This part of the work searches over strain along [001] under uniaxial stress for Pb8Te3Se3S2 (Pmm2) until its density matches 7.688 g/cm³ to within 0.008 g/cm³, using SevenNet-l3i5 calculations in SevenNet 0.13.0. Runs are only possible at -1, 0, +1 and +2 %.

First up is the run at 0 %, which gives 7.627 g/cm³. So far the result is too low. Since stretching a crystal usually lowers its density, we moved to -1 % next, and that gave 7.684 g/cm³. This is close enough to the target of 7.688 g/cm³, and we stop after two runs.